The volume per atom of MgZnO2 (Pmn2_1) should come to 11.63 Å³ (tolerance 0.01 Å³). The strain along [001] under uniaxial stress is varied, and each setting is calculated with r2SCAN+rVV10 in the unnamed plane-wave code. Calculations are limited to -2.4, -1.6, -0.8 and 0 %.

First run at 0 %: 11.72 Å³. So far the value is too high. Known from physics: stretching a crystal usually gives it more volume. Next run uses −1.6 % and gives 11.66 Å³. A straight line through the last two runs reaches the target at about −2.40 %. The nearest available setting is −2.4 %, which gives 11.63 Å³. Close enough to 11.63 Å³. Stopped after three runs.